## Finding the biaxial strain in the (110) plane that gives GeSe2 (I-42d) a wanted electronic permittivity

Here we search for the biaxial strain in the (110) plane that gives GeSe2 (I-42d) an electronic permittivity of 6.689, within 0.010, using r2SCAN+D3(BJ)-ATM in the unnamed plane-wave code. All structures had first been relaxed with a separate method, r2SCAN. Only the settings -3, -1.5, 0, +1.5 and +3 % are available for runs.

A first run at 0 % gives 6.522.

We are too low, and a single run says nothing about the direction. So we also run at -3 %, which gives 6.688.

The result is within the tolerance, so no more runs are needed. The search took two runs.